## Which pressure gives AuCl3 (P2_1/c) the density we want?

Calculations with r2SCAN+D3(BJ), run in VASP 6.6.1, are used here to find the pressure that brings the density of AuCl3 (P2_1/c) to 5.4 g/cm³ within 0.1 g/cm³. Here the choice is restricted: a run can be set up at 0, 2, 4 and 8 GPa, but nowhere else.

At 0 GPa, the starting point, the result is 4.9 g/cm³. It is well established that pressure raises the density. Given that the current value is too low, 4 GPa is the natural next choice, and it yields 5.8 g/cm³. A linear estimate puts the target at about 2.2 GPa. With 2 GPa as the closest available setting, the calculation returns 5.4 g/cm³. That meets the target within the tolerance, so no further runs are needed.

Laid out in order, the runs described above look like this.

| pressure (GPa) | density (g/cm³) |
|---|---|
| 0 | 4.9 |
| 4 | 5.8 |
| 2 | 5.4 |